Our target is a band gap of 1.43 eV for NaLaSn2O6 (Fm-3m), within 0.04 eV. We vary the pressure and calculate each setting with PBE in VASP. At present the workflow accepts just the settings 0, 2.5, 5 and 10 GPa.

The first result is 2.07 eV, at 10 GPa. At the outermost setting the first run gives a value that is too high. The remaining candidates all lie on one side, and the next run, with 5 GPa, gives 1.70 eV. A straight line through the last two runs reaches the target at about 1.4 GPa. The nearest available setting is 2.5 GPa, and it gives 1.51 eV. The change goes the right way but does not reach the target yet. A run further on, at 0 GPa, gives 1.30 eV. The target of 1.43 eV lies between the results for 0 GPa and 2.5 GPa, two neighbouring settings, but neither result falls within the tolerance. The closest is 2.5 GPa, with 1.51 eV. A straight line between the two results reaches the target at about 1.5 GPa.